The question in this part is which of 11 point defects in crystals that contain carbon has a substitution energy of 3.977 eV, within 0.200 eV, where the substitution energy is calculated for one candidate at a time with PET-MAD-S 1.6 in UPET.

The following table summarises the change in volume per atom of each candidate as known from earlier calculations.

```
candidate   crystal structure                                                            defect  change in volume (%)
Si2Ge3C                    Cm                                        Bi-doped, cell of 36 atoms                   2.2
Nb2C                CdI2 type                                         B-doped, cell of 27 atoms                   0.3
ZrHfC                  Pmn2_1                                        Ta-doped, cell of 24 atoms                  -1.4
SiC                    P6_3mc                                        Sb-doped, cell of 32 atoms                   2.9
Ti3AlC                  Pm-3m                                        Cd-doped, cell of 35 atoms                   0.4
TiTaC2                   R-3m                                         P-doped, cell of 28 atoms                   3.3
Ge3C                      R3m                                        Al-doped, cell of 28 atoms                  -0.5
Si3Ge2SnC2               Pmm2  P-doped, +3% biaxial strain in the (001) plane, cell of 32 atoms                  -0.4
Ti8C5                    R-3m                                        Ge-doped, cell of 26 atoms                   4.2
Hf4CN3                  Pm-3m                                        Ge-doped, cell of 32 atoms                   4.1
Ti2AlC               P6_3/mmc                                        Si-doped, cell of 32 atoms                  -1.0
```

Among point defects in crystals that contain carbon, previous results suggest that when the change in volume per atom is larger, the substitution energy is mostly higher too, so this relation was used to select candidates.

The search begins with Ta-doped ZrHfC, for which the calculation gives 0.068 eV.

The result is too low, which points to a larger change in volume per atom. The next candidate is therefore P-doped TiTaC2, with a change in volume per atom of 3.3 %, and it gives 1.145 eV.

Because the last result is too low, Ge-doped Ti8C5 was taken next, as its change in volume per atom of 4.2 % is larger, and the calculation gives 4.210 eV.

The last two results give a straight line that reaches the target at a change in volume per atom of roughly 4.1 %, and Ge-doped Hf4CN3, whose change in volume per atom of 4.1 % is nearest among those left, gives 4.027 eV.

This meets the target of 3.977 eV within the tolerance, so the search ends with this crystal after four runs.